We ask at which pressure the mean nearest-neighbour distance of Ag (fcc) reaches 2.8519 Å, within 0.0020 Å, and answer this with PET-OMAD-S calculations in UPET. No settings other than 0, 1.5, 3 and 4.5 GPa were considered in the runs.

The search opens with a run at 3 GPa, which gives 2.8409 Å.

The current value is too low, and the physics offers a clear guide here: pressure usually brings the atoms closer together. Following this, the search turns to 0 GPa, where the value is 2.8634 Å.

Fitting a straight line to the last two results gives an estimate of about 1.5 GPa. The nearest available choice is 1.5 GPa, where the calculation returns 2.8517 Å.

The value falls within the tolerance, and the search stops here, having used three runs.